### ZrHfCrN3 (Imm2): the pressure that gives the wanted density

For ZrHfCrN3 (Imm2), the pressure giving a density of 9.20 g/cm³ (within 0.02 g/cm³) is determined by a series of SevenNet-l3i5 runs in SevenNet 0.13.0. No settings other than 0, 2, 4, 6 and 8 GPa were considered in the runs.

The search is started at 8 GPa, which gives 9.42 g/cm³. It is known that pressure raises the density. As the current value is too high, 4 GPa is run next and gives 9.27 g/cm³. Linear estimation from the last two results gives about 2.1 GPa. At 2 GPa, the nearest setting available, 9.19 g/cm³ is obtained. The target of 9.20 g/cm³ is met within the tolerance, and the search is stopped.